The question was at which pressure the density of states near the Fermi level of Pt (fcc) reaches 1.71 states/eV per atom, to within 0.01 states/eV per atom. I've tried to answer it with r2SCAN calculations in GPAW. I should mention that I'm limited to 0, 4, 8 and 16 GPa, and runs at any other setting aren't possible.

To begin with I did a run at 0 GPa and got 1.77 states/eV per atom. The first run used a setting at one end of the range, and its result was too high. That leaves only the settings on one side, so I tried 4 GPa next, which gave 1.74 states/eV per atom. A linear estimate from the last two points puts the target at roughly 8.0 GPa, so the next run was at 8 GPa, the closest available setting, giving 1.70 states/eV per atom. That falls within the tolerance, so no further runs were needed.